At which biaxial strain in the (111) plane does the density of NaF (rock salt) come to 2.76 g/cm³, within 0.01 g/cm³? PET-OMat-S+D3(BJ) calculations in UPET 0.3.1 were used to find out. Runs were restricted to -2, -1, 0, +1 and +2 %.

The search started at 0 %, which gave 2.82 g/cm³. The last result was too high. The next setting, +2 %, was chosen on the side indicated by the fact that stretching a crystal usually lowers its density. It gave 2.76 g/cm³. With 2.76 g/cm³ at +2 %, the target was reached. The search was closed after two runs.